**Selecting a crystal by effective electron mass from crystals of three elements**

Of 10 crystals of three elements, one is sought whose effective electron mass comes to 0.7 mₑ, within 0.1 mₑ. Each candidate is calculated in turn with PBEsol in CP2K 2026.2. The geometries used here had been relaxed with PBE. Each candidate's minimum direct gap, as found in earlier calculations, appears in the table below.

```
candidate	minimum direct gap (eV)
ZrTiO4 (C2/m)	2.84
LiAg3Cl4 (C2/m)	1.25
LaLuO3 (Pnma)	4.38
Sc3TaO7 (C222_1)	3.50
HfZnO3 (Cm)	2.77
ZrSiO4 (C2)	4.66
Li8PbO6 (R-3)	2.42
Ti5SnN8 (R-3m)	0.76
PbZrO3 (I4/mcm)	2.18
ZnSiO3 (Cm)	0.74
```

The search is guided by a trend seen in earlier results for crystals of three elements: where the minimum direct gap is larger, the effective electron mass is mostly larger as well.

1. The first candidate is Ti5SnN8, with an effective electron mass of 0.4 mₑ.
2. The value is too low. With a larger minimum direct gap of 2.18 eV, PbZrO3 is next and gives 0.3 mₑ.
3. This goes against the rule of thumb: the value for PbZrO3 lies further from the target. Other factors besides the minimum direct gap play a part. Since the value lies below the target, Sc3TaO7 is chosen next for its larger minimum direct gap of 3.50 eV. It yields 1.5 mₑ.
4. A straight line through the last two results puts the target at a minimum direct gap of about 2.62 eV. Of the crystals left, HfZnO3 comes nearest (2.77 eV) and gives 0.4 mₑ.
5. By a linear estimate, the target lies at a minimum direct gap of about 2.97 eV. The next candidate is ZrTiO4, nearest at 2.84 eV, with a result of 0.7 mₑ.

Its result meets the target of 0.7 mₑ within the tolerance, and the search among the crystals ends.